The question is at which biaxial strain in the (001) plane the mean nearest-neighbour distance of CsRbO (half-Heusler) reaches 2.974 Å, within 0.002 Å. Calculations with PBEsol in ABINIT answer it. Calculations are available only at -1.5, -1, -0.5 and 0 %, so the answer must be chosen from these settings.

Starting at 0 % gives 2.977 Å. It is known that stretching a crystal usually moves its atoms apart. The present value is too high, so the search moves to -1 % and obtains 2.959 Å.

Between -1 % and 0 % the value passes the target, so the search continues at -0.5 %, which gives 2.968 Å. No available setting meets the target. The results for -0.5 % and 0 %, which are neighbouring settings, bracket 2.974 Å, but neither lies within the tolerance. The closer is 0 %, with 2.977 Å, and a straight line between the two results reaches 2.974 Å at about -0.17 %.